Problem: find the biaxial strain in the (11-20) plane for which the density of GaIn5N6 (P3m1) is 6.666 g/cm³, within 0.020 g/cm³. Method: calculations with PET-MAD-S 1.6, carried out in UPET. The available settings are -1.5, 0, +1.5 and +3 %, and no other values can be run.

The search begins with a run at 0 %, which gives 6.777 g/cm³. It is known that stretching a crystal usually lowers its density. Since the value so far is too high, this points the search toward +1.5 %, and that setting gives 6.663 g/cm³.

This is within the tolerance of the target, so the search ends here. An interpolation between the runs places exactly 6.666 g/cm³ at about +1.46 %.